Using SIESTA with PBEsol, we calculate the minimum direct gap of one candidate at a time until one of the 9 crystals of space group Cmmm that contain fluorine comes within 0.200 eV of 5.230 eV.

The following table gives the mean nearest-neighbour distance for each candidate, as obtained in earlier calculations.

| candidate | mean nearest-neighbour distance (Å) |
|---|---|
| Na2YTe2F | 2.71 |
| Na2YS2F | 2.49 |
| Ca3MgF8 | 2.25 |
| CaZnF4 | 2.07 |
| MgZnF4 | 2.01 |
| Na2YSe2F | 2.57 |
| ZnCdF4 | 2.07 |
| Y2PF3 | 2.26 |
| Ca3PbF8 | 2.37 |

The search is guided by a trend seen in earlier results for crystals of space group Cmmm that contain fluorine, where a larger mean nearest-neighbour distance mostly goes with a smaller minimum direct gap.

We begin with ZnCdF4, which gives 3.169 eV. That is too low, so we turn to a crystal with a smaller mean nearest-neighbour distance: MgZnF4, with 2.01 Å. It gives 5.101 eV. This crystal is the one we were looking for, since its result lies within the tolerance of the target.